# A crystal with a chosen Young's modulus among crystals of space group R-3m that contain calcium

There are 10 crystals of space group R-3m that contain calcium to choose from. We want one with a Young's modulus of 17 GPa, give or take 4 GPa. We calculate one candidate at a time with PBEsol in the unnamed plane-wave code.

The table below lists the formation energy of each candidate. These values come from earlier calculations.

| candidate | formation energy (eV/atom) |
|---|---|
| Ca6As3P | -0.901 |
| Ca2AuBrO2 | -2.114 |
| Ca3La3Cd2 | -0.072 |
| SrCa | 0.023 |
| Ca3La3Pb2 | -0.380 |
| Ca3La3CdPb | -0.224 |
| CaZnO2 | -2.152 |
| Ca3MgC4N8 | -0.847 |
| CaPbCl4 | -1.817 |
| Ca3LiMgB3N6 | -1.114 |

I used a trend from earlier results for crystals of space group R-3m that contain calcium. In these, a higher formation energy mostly comes with a lower Young's modulus. We start with CaZnO2. The result is 140 GPa. Since the result is too high, we look for a higher formation energy. SrCa has 0.023 eV/atom. Its result is 17 GPa. That matches the target of 17 GPa within the tolerance. The search ends with this crystal.